Which share of P replaced by As gives Cs2SiP2 (Ibam) a lattice parameter c of 6.2936 Å? We accept results within 0.0100 Å. The calculations use MACE 0.3.16 with MACE-MPA-0. We can only run the calculation at 0, 25, 50, 75 and 100 %. No other settings are available.

Our first calculation is at 100 %. It yields 6.4046 Å. The first run used the setting at one end of the range, and its result was too high. Only settings on one side remain. The next run uses 50 % and gives 6.2920 Å. The value matches 6.2936 Å within the tolerance, and no further run is needed. If we interpolate between the runs, we get 6.2936 Å exactly at about 50.7 %.